For TiSiO4 (P2/c), the pressure giving a lattice parameter c of 5.0333 Å, within 0.0090 Å, is located through PBEsol calculations in VASP. The available settings are limited to 0, 4, 8 and 16 GPa. No other values can be run.

At 0 GPa, the result is 5.1319 Å.

The current value is too high, and pressure usually shortens the lattice parameters. The search therefore moves to 4 GPa. The result there is 5.0843 Å.

A linear estimate from the last two runs puts the target at about 8.3 GPa. The run at 8 GPa, the closest setting, gives 5.0373 Å.

At 8 GPa, with 5.0373 Å, the target of 5.0333 Å is met. The search took three runs.